Which strain along [0001] under uniaxial stress gives AlGa2InSe6 (R3) the volume per atom we want?

At which strain along [0001] under uniaxial stress does the volume per atom of AlGa2InSe6 (R3) reach 21.32 Å³, to within 0.02 Å³? Calculations with LDA in VASP can answer that. Runs are possible at -3, -2, -1 and 0 %, and at no other settings.

Starting at 0 %, the calculation gives 21.54 Å³. The result so far is too high, and physics points the way: stretching a crystal usually gives it more volume. Moving accordingly to −1 % gives 21.43 Å³. Drawing a straight line through the last two results points to roughly −2.0 %. The closest setting on offer, −2 %, yields 21.33 Å³. This lands close enough to the target of 21.32 Å³, and the search stops there.

Here are all of those runs side by side, in the order in which they were carried out.

| strain (%) | volume per atom (Å³) |
|---|---|
| 0 | 21.54 |
| −1 | 21.43 |
| −2 | 21.33 |